The strain along [111] under uniaxial stress is sought at which the transverse strain of Rb2MnAgF6 (Fm-3m) comes to -0.601 %, to within 0.060 %. Runs use PBEsol with Quantum ESPRESSO. The entries for this crystal cover -1.6, -0.8, +0.8 and +1.6 % and no other settings.

Starting at +0.8 %, the run gives -0.304 %. The value so far is too high. Since a crystal that is stretched in one direction usually shrinks across it, the next run uses +1.6 %, which gives -0.591 %. The run at +1.6 % gives -0.591 %, which meets the target of -0.601 %.